Finding the share of Mg replaced by Zn that gives MgO (rock salt) its wanted lattice parameter a

The task: find the share of Mg replaced by Zn that gives MgO (rock salt) a lattice parameter a of 4.3059 Å, within 0.0050 Å. We use SevenNet-l3i5+D3(BJ) in SevenNet 0.13.0. Only the settings 0, 25, 50, 75 and 100 % are available for a run, and the search stays within them.

At 75 %, the first calculation yields 4.2834 Å. The result lies below the target, and one run leaves the direction open. We therefore calculate at 50 % and find 4.2606 Å.

From a straight line through the last two points, the target lies at about 100 %. The nearest setting, 100 %, gives 4.3030 Å. That is close enough to the target of 4.3059 Å, and the search ends here.